Calculations with SevenNet-0 in SevenNet 0.13.0 are made for one candidate after another, to find which of 14 indium-doped crystals that contain sulfur has a change in volume per atom of 0.403 % within 0.070 %. The distance to the site's neighbours of every candidate is known from previous calculations and is tabulated as follows.

```
candidate   crystal structure                      defect  mean distance to neighbours (Å)
Sn3Te2S                 P-3m1  In-doped, cell of 24 atoms                           3.1708
Cd4TeSe2S                P3m1  In-doped, cell of 32 atoms                           2.6591
Mg2Zn3S5                  R3m  In-doped, cell of 40 atoms                           2.5090
MgZn2CdS4                 R3m  In-doped, cell of 32 atoms                           2.5247
CdPb2SeS2                P3m1  In-doped, cell of 24 atoms                           2.8108
Zn2Cd3HgS6                 Cm  In-doped, cell of 36 atoms                           2.5086
Zn3SeS2                    R3  In-doped, cell of 24 atoms                           2.5649
GeS2                    I-42d  In-doped, cell of 48 atoms                           2.4921
MgCdSeS                  P3m1  In-doped, cell of 36 atoms                           2.5668
ZnCd5SeS5                P3m1  In-doped, cell of 48 atoms                           2.5271
AgGaS2                  I-42d  In-doped, cell of 32 atoms                           2.4938
CdSnS3                    R-3  In-doped, cell of 30 atoms                           2.5593
CdPbSeS                   R3m  In-doped, cell of 28 atoms                           2.7773
Ag2HgSiS4               I-42m  In-doped, cell of 32 atoms                           2.5971
```

The choice is guided by earlier results for indium-doped crystals that contain sulfur: in these, a larger distance to the site's neighbours mostly accompanies a smaller change in volume per atom.

First, In-doped MgZn2CdS4 is calculated, giving 1.662 %. The value lies above the target. The next candidate has a larger distance to the site's neighbours: In-doped CdPb2SeS2, at 2.8108 Å, which gives 0.434 %. The crystal therefore meets the requirement, and the search stops after two runs.